## Adjusting biaxial strain in the (0001) plane to reach a target in-plane stress in AlInO3 (R3m)

Target for this search: an in-plane stress of -9.5 GPa for AlInO3 (R3m), within 0.8 GPa, set by choosing the biaxial strain in the (0001) plane. The runs are done with PBE in VASP 6.6.1. At present, the calculations can be carried out at -2.4, -1.2, +1.2 and +2.4 % only.

Starting at +2.4 %, the calculation gives 7.0 GPa. The value so far is too high. Because more stretching needs more tensile stress, the next run uses +1.2 %, which gives 3.7 GPa. The linear estimate through the last two points is about -3.6 %. At -2.4 %, the nearest setting available, the result is -9.0 GPa. That is close enough to -9.5 GPa, and the search stops after three runs.